The ionisation energy of GaAlP2 (P3m1) is to be brought to 5.857 eV, within 0.008 eV, by choosing the thickness of a film with (11-20) faces. Each run is an LDA calculation in VASP 6.6.1. The available settings are 5.7, 7.6, 9.6 and 11.5 Å. Runs cannot be performed anywhere else.

Run 1 at 5.7 Å: 5.887 eV. The first run, at the outermost setting, gave a value that is too high. With that, the search can only move in one direction. Next comes 9.6 Å, with a result of 5.778 eV. The results at 5.7 Å and 9.6 Å bracket the target. At 7.6 Å, between them, we obtain 5.854 eV. The result agrees with the target of 5.857 eV within the tolerance, so no further runs are needed.

The following table sets out each run in turn, in the order in which the calculations were made.

```
thickness (Å)  ionisation energy (eV)
5.7                             5.887
9.6                             5.778
7.6                             5.854
```